Runs with PBEsol in GPAW 26.7.0 are to find the biaxial strain in the (0001) plane at which the density of ScTaP2 (P-3m1) is 6.919 g/cm³, within 0.020 g/cm³. Only 0, +1, +2 and +3 % are available as settings.

First run at +1 %: 6.965 g/cm³. The result so far is too high, and stretching a crystal usually lowers its density. +3 % is therefore next and gives 6.806 g/cm³. The last two points, joined by a straight line, give about +1.6 %. Closest available is +2 %, giving 6.886 g/cm³. No setting meets the target. The target of 6.919 g/cm³ lies between the results for +1 % and +2 %, but neither is within tolerance. Closest is +2 %, with 6.886 g/cm³. A straight line between the two results reaches the target at about +1.6 %.

The runs are collected in the table below, earliest first.

| strain (%) | density (g/cm³) |
|---|---|
| 1 | 6.965 |
| 3 | 6.806 |
| 2 | 6.886 |